Which of these 12 crystals of four elements has a density of 6.69 g/cm³, within 0.10 g/cm³? I calculate the density one candidate at a time, with LDA+U in VASP. The table gives the known mean atomic mass of every candidate.

| candidate | mean atomic mass (u) |
|---|---|
| BaSrTi2O6 (P4/mmm) | 41.67 |
| ZnAu2SnS4 (I-42m) | 88.28 |
| YbZrWO6 (P4mm) | 60.46 |
| HfTiPb2O6 (P4/mmm) | 73.68 |
| TaZnSbO6 (F-43m) | 51.56 |
| TaCdSbO6 (F-43m) | 56.79 |
| Li2LaAlO4 (C2/m) | 30.47 |
| SrTaSbO6 (F-43m) | 54.04 |
| LaTiSnO6 (I-4) | 44.61 |
| SrLaAlO4 (I4mm) | 45.36 |
| LaAlCu2O4 (C2/m) | 44.62 |
| YbWSnO6 (P4mm) | 63.51 |

My choice follows earlier results for crystals of four elements, in which the density is mostly higher where the mean atomic mass is higher. First candidate: YbZrWO6. Result: 7.61 g/cm³. The result is above the target, so the next pick has a lower mean atomic mass. That is TaZnSbO6, with 51.56 u, and it gives 6.64 g/cm³. So this is the one, and I stop here.